For CdO (rock salt), we look for the pressure that gives a change in volume per atom of −1.3 % within 0.2 %. The change in volume per atom is calculated with r2SCAN, using VASP. Only the following settings can be used in a run: 2, 4, 6 and 8 GPa.

Run 1 is at 4 GPa and gives −2.5 %.

The result is too low, and one point does not give a direction. A second run at 2 GPa gives −1.3 %.

This lies within the tolerance around the target, and the search is complete after two runs.